Target: band gap of 2.13 eV, within 0.09 eV, among 12 crystals that contain zinc. Method PBE, program GPAW, one candidate per run. For reference, the mean nearest-neighbour distance of each candidate, known from previous calculations, is tabulated here.

```
candidate   structure  mean nearest-neighbour distance (Å)
ZnCuTe2        Pmc2_1                                 2.58
ZnHgS2         P6_3mc                                 2.42
ZnCd3S4            Cm                                 2.47
LiZn            Fd-3m                                 2.67
MgZnO2           Cmmm                                 1.97
MgZnGeO3         P3m1                                 2.02
Na2ZnHgH6       Fm-3m                                 2.02
ZnFe2B2          Cmmm                                 2.01
ZnBeSe2           R3m                                 2.30
Zn3Te2Se         C222                                 2.62
Ba2ZnB6O12        R-3                                 1.53
ZnCd          WC type                                 2.90
```

The selection was guided by earlier results for crystals that contain zinc, according to which those with a larger mean nearest-neighbour distance mostly have a smaller band gap. The first candidate is ZnCd3S4. Its band gap comes out as 1.21 eV. Too low. Next is ZnBeSe2, whose mean nearest-neighbour distance is smaller (2.30 Å). Result: 2.16 eV. This crystal is the one sought, and the search ends here.